Sought: a crystal among 15 crystals of space group P4/mmm with a shear modulus of 52.3 GPa, to within 3.0 GPa. Calculations use PET-OMAD-S in UPET, one candidate after another. From earlier calculations, the mean nearest-neighbour distance of every candidate is already known.

```
candidate,mean nearest-neighbour distance (Å)
ZnAlRh2,2.57
RbKCl2,3.20
RbCu4S3,2.43
LaYS2,2.82
GaPt6Pb,2.75
TaNbNi2,2.68
Sc2ZnGa,2.86
Cs2HF,3.01
GaPt6Sb,2.76
KSn2PCl6,2.85
CuRe,2.55
GaAlAs2,2.64
Ti2TaNbRu4,2.68
Rb3I2Br,3.67
SrMgSe2,2.95
```

For crystals of space group P4/mmm, earlier results show that the shear modulus is mostly lower when the mean nearest-neighbour distance is larger, so the next candidate is chosen with that in mind. First up is Ti2TaNbRu4, with a result of 73.3 GPa. That lies above the target. Choosing a larger mean nearest-neighbour distance leads to SrMgSe2, at 2.95 Å, which gives 31.0 GPa. A linear estimate puts the target near a mean nearest-neighbour distance of 2.81 Å, so LaYS2, the nearest remaining at 2.82 Å, comes next. The result is 33.5 GPa. That lies below the target. Choosing a smaller mean nearest-neighbour distance leads to GaPt6Pb, at 2.75 Å, which gives 51.8 GPa. Its result matches the target of 52.3 GPa within the tolerance, and the search stops after four runs.